PBE+D3(BJ) calculations in GPAW locate the pressure that gives Fe4Te3S (I4mm) a mean nearest-neighbour distance of 2.3561 Å, within 0.0020 Å. The available runs cover 0, 3, 6 and 12 GPa and no settings in between.

The first run, at 0 GPa, gives 2.3741 Å. The current result is too high, and pressure usually brings the atoms closer together. The search therefore tries 6 GPa next and obtains 2.3563 Å. That meets the target of 2.3561 Å within the tolerance, and the search stops.